## Effective hole mass among crystals that contain boron

The question: which of 8 crystals that contain boron has an effective hole mass of 0.55 mₑ, within 0.03 mₑ? The effective hole mass is calculated with PBEsol in ABINIT 10.8.3, for one candidate at a time.

The table shows the minimum direct gap for every candidate, taken from earlier calculations.

| candidate | minimum direct gap (eV) |
|---|---|
| InBN2 (P-4m2) | 0.80 |
| Al2B2AsP3 (Amm2) | 0.43 |
| LuBO3 (R-3c) | 5.44 |
| Al2BAs2P (P3m1) | 0.62 |
| AlGa3B2N6 (Cm) | 2.79 |
| GaB4N5 (R3m) | 2.93 |
| AlB4N5 (R3m) | 3.76 |
| GaInB2N4 (Pm) | 0.72 |

In crystals that contain boron, minimum direct gap and effective hole mass mostly move together. Those with a larger minimum direct gap tend to have a larger effective hole mass. We choose with this in mind. First up is AlB4N5, with a result of 0.98 mₑ. Too high. The next candidate should have a smaller minimum direct gap. We take InBN2 (0.80 eV), which gives 0.30 mₑ. The value falls short. We choose AlGa3B2N6 next, since its minimum direct gap, 2.79 eV, is larger. It gives 0.67 mₑ. Consider where the search has led. The rule we followed, together with the results, puts the minimum direct gap of the wanted crystal between 0.80 eV and 2.79 eV. We have no untried candidate in that range, so the search stops. Of all the results, that of AlGa3B2N6 came nearest, at 0.67 mₑ.